Take 11 crystals that contain nitrogen. We're looking for a mean nearest-neighbour distance of 2.211 Å, to within 0.020 Å. We compute one candidate at a time, with WC in SIESTA 5.4.2.

For each candidate we already know the mean atomic mass. Here it is:

```json
[
  {"candidate": "AlN", "structure": "zinc blende", "mean atomic mass (u)": 20.49},
  {"candidate": "TaWN2", "structure": "P-3m1", "mean atomic mass (u)": 98.20},
  {"candidate": "Zr2TiMo2N5", "structure": "R-3m", "mean atomic mass (u)": 49.23},
  {"candidate": "GaBPN", "structure": "Pmn2_1", "mean atomic mass (u)": 31.38},
  {"candidate": "ZrRuMo4N6", "structure": "P3m1", "mean atomic mass (u)": 55.01},
  {"candidate": "Zr2HfN3", "structure": "P2_1/m", "mean atomic mass (u)": 67.16},
  {"candidate": "GaBPN", "structure": "P3m1", "mean atomic mass (u)": 31.38},
  {"candidate": "Ta2CN", "structure": "P4/nmm", "mean atomic mass (u)": 96.98},
  {"candidate": "Sc2AlN3", "structure": "I4/mmm", "mean atomic mass (u)": 26.49},
  {"candidate": "Sc3InN4", "structure": "Pm-3m", "mean atomic mass (u)": 38.21},
  {"candidate": "MgSnN2", "structure": "R-3m", "mean atomic mass (u)": 42.76}
]
```

Here is a useful trend. Among crystals that contain nitrogen, when the mean atomic mass is higher, the mean nearest-neighbour distance is mostly larger too. Earlier results show this. We follow it.

For Ta2CN, the mean nearest-neighbour distance is 2.189 Å. That's our starting point. That's below the target. We go for a higher mean atomic mass: TaWN2, with 98.20 u. Result: 2.199 Å. This crystal fits. The search ends here.